### The thickness of a film with (11-20) faces at which MgHgTeSe (R3m) attains a given minimum direct gap

At what thickness of a film with (11-20) faces does the minimum direct gap of MgHgTeSe (R3m) come to 1.36 eV, within 0.02 eV? This is settled by calculations with PBE+D3(BJ) in SIESTA 5.4.2. Before these calculations, the structures were relaxed with PBE. No settings other than 6.7, 9, 11.2 and 13.5 Å were accessible to the calculations.

Starting at 13.5 Å, the result is 1.21 eV.

The value from the first run, made at an extreme setting, lies below the target. With the search thus confined to one side, 11.2 Å follows and gives 1.35 eV. The search thus ends after two runs, the target of 1.36 eV being met within the tolerance.